# Search over biaxial strain in the (001) plane for a target density in Hf2TiSe3S3 (Cm)

The question here is at which biaxial strain in the (001) plane the density of Hf2TiSe3S3 (Cm) reaches 6.111 g/cm³, within 0.010 g/cm³. We answer it with calculations using r2SCAN+D3(BJ) in VASP 6.6.1. Results can be looked up for the settings -1.5, -0.75, 0, +0.75 and +1.5 %, but not for any intermediate setting.

The first run, at 0 %, gives 6.007 g/cm³.

Given that the value is too low and that stretching a crystal usually lowers its density, the appropriate next setting is −1.5 %. It yields 6.149 g/cm³.

A straight line through the last two runs reaches the target at about −1.10 %. The nearest setting available is −0.75 %, which gives 6.077 g/cm³.

No setting reaches the target. The neighbouring settings −1.5 % and −0.75 % give results on either side of 6.111 g/cm³, but neither is within the tolerance. The closer one is −0.75 %, with 6.077 g/cm³. A straight line between the two results reaches 6.111 g/cm³ at about −1.10 %.

The runs described so far are summarised below, in the order in which they were made.

| strain (%) | density (g/cm³) |
|---|---|
| 0 | 6.007 |
| −1.5 | 6.149 |
| −0.75 | 6.077 |